The task: find the thickness of a film with (001) faces at which TiO2 (I4_1/amd) has an electron affinity of 4.78 eV, to within 0.02 eV. We compute with PBEsol in Quantum ESPRESSO. Runs are possible at 4.8, 9.6, 14.3 and 19.1 Å, and at no other setting.

A first run at 19.1 Å returns 4.84 eV.

We start at the end of the available settings, and the value comes out too high. The remaining settings all lie on one side, so we take 9.6 Å next and find 4.78 eV. The result meets the target 4.78 eV within the tolerance, and we stop here after two runs.